At what biaxial strain in the (010) plane does the mean nearest-neighbour distance of In5As3P2 (Imm2) come to 2.5798 Å, within 0.0010 Å? To answer this, we carried out PET-MAD-S 1.6 calculations with UPET 0.3.1. The setting can take only the values -1, 0, +1 and +2 %, and no other values were available for the calculations.

We started at 0 %, which gives 2.5888 Å.

At this point the value is too high. It is known that stretching a crystal usually moves its atoms apart. Following this, we chose -1 %, which gives 2.5793 Å. This is within the tolerance, so the search is complete.